**Adjusting thickness of a film with (110) faces to reach a target electron affinity in CuInS2 (I-42d)**

We want the thickness of a film with (110) faces at which CuInS2 (I-42d) has an electron affinity of 4.283 eV, with a tolerance of 0.020 eV. Each run is a PBE+D3 calculation in VASP. Before these calculations, the structures had been relaxed with PBE, which is a different method. Runs can be done at 3.9, 5.9, 7.9 and 9.9 Å, and at no other setting.

At 3.9 Å, the first run gives 4.037 eV.

The result of the first run, made at the edge of the range of settings, was below the target. This leaves settings on one side only. Of these, 5.9 Å is run next, with the result 4.287 eV. No further runs are needed, because this value is within the tolerance. In total, the search took two runs.